The question is which of 12 crystals that contain arsenic reaches a refractive index of 2.7, with a tolerance of 0.1. Candidates are calculated individually with PBEsol in VASP. For each candidate, the band gap from earlier calculations is given below.

| candidate | structure | band gap (eV) |
|---|---|---|
| Al4GaAs5 | I-4 | 1.34 |
| Ba2BiAsO6 | Fm-3m | 1.50 |
| Al2GaAs2P | I-4m2 | 1.29 |
| Al2GaAs3 | Imm2 | 1.33 |
| BaNaCeAsO6 | F-43m | 1.75 |
| LiAsO3 | R-3c | 2.38 |
| Al6SbAs3P2 | P31m | 1.56 |
| Sr3AsCl3 | Pm-3m | 1.48 |
| Ta2SbAsO8 | P1 | 2.35 |
| Rb2Ca2SbAs | P4mm | 1.47 |
| Si2As2O | Cmc2_1 | 0.99 |
| MgVAsO6 | Cm | 2.19 |

The candidates are crystals that contain arsenic. For such crystals that contain arsenic, earlier results link a larger band gap with a lower refractive index in most cases. The choice relies on this link.

The first calculation, for Ba2BiAsO6, yields a refractive index of 2.4.

To bring the value up, Al2GaAs3 is calculated next, with a smaller band gap of 1.33 eV. It yields 3.3.

Fitting a straight line to the last two points gives a target band gap near 1.44 eV. Rb2Ca2SbAs, with 1.47 eV, is the nearest candidate left and gives 2.5.

The value falls short of the target, so the search moves to a smaller band gap. Al4GaAs5, at 1.34 eV, gives 3.2.

The search ends without a match. Judging from the results so far and the rule guiding the search, the wanted crystal should have a band gap between 1.34 eV and 1.47 eV, but none of the remaining candidates falls in that range. The closest result was that of Rb2Ca2SbAs, at 2.5.